For WMoSe2S2 (Cm), the number of layers was sought at which the minimum direct gap equals 1.52 eV, within 0.01 eV. The answer was obtained from PBEsol calculations in VASP. The calculations were done on structures that had previously been relaxed with r2SCAN+D3(BJ). Calculations are restricted to the settings 1, 2, 3 and 5 layers, and no others can be run.

A value of 1.33 eV was obtained from the first run, at 5 layers. Since the first run already used an extreme setting and its value came out too low, the search could only continue in one direction. The next run was made at 2 layers, which gave 1.43 eV. The step brought the value closer, but not close enough, so 1 layer was tried next, further in the same direction. It gave 1.52 eV. This lies within the tolerance, and the search was stopped after three runs.